**Search for a target net spin moment per atom among films that contain iron**

For 13 films that contain iron, the question is which one reaches a net spin moment per atom of 1.248 μB within 0.050 μB. One candidate after another is calculated with PBE, using CP2K. The geometries come from an earlier relaxation with PBEsol. Known from earlier calculations, the density of states near the Fermi level of the candidates is as follows.

| candidate | crystal structure | film | DOS within 0.2 eV of the Fermi level (states/eV per atom) |
|---|---|---|---|
| FeB(001) | Pnma | 4.0 Å | 0.34 |
| Fe2NiPt(110) | Pmmm | 4.2 Å | 1.06 |
| AlFeCo(010) | – | 8 Å, Al at the surface | 0.70 |
| MnFe2Ni3B3(010) | – | 8 Å, Mn at the surface | 0.56 |
| Ga2Fe3B10(010) | – | 8 Å, Ga at the surface | 0.21 |
| TiFeRh2(110) | – | 8 Å, Ti at the surface | 0.97 |
| Al2Fe3Ni5(101) | – | 10 Å, Al at the surface | 0.64 |
| FePt(110) | – | 11 Å, Fe at the surface | 0.85 |
| Fe2Co(010) | Fmmm | 4.0 Å | 0.79 |
| FeNi(110) | P4/mmm | 7.0 Å | 1.01 |
| Fe6AuPt(111) | – | 8 Å, Au at the surface | 1.09 |
| MnFe3B4(001) | – | 8 Å, Mn at the surface | 0.56 |
| Al2Fe3Co5(110) | – | 10 Å, Al at the surface | 0.49 |

Earlier results for films that contain iron show that those with a higher density of states near the Fermi level mostly have a larger net spin moment per atom, and this guides the choice.

1. The search starts with MnFe3B4(001), whose net spin moment per atom is found to be 0.975 μB.
2. This is too low, so a crystal with a higher density of states near the Fermi level comes next: AlFeCo(010), whose density of states near the Fermi level is 0.70 states/eV per atom. It gives 1.222 μB.

This crystal is therefore the one sought, and the search ends.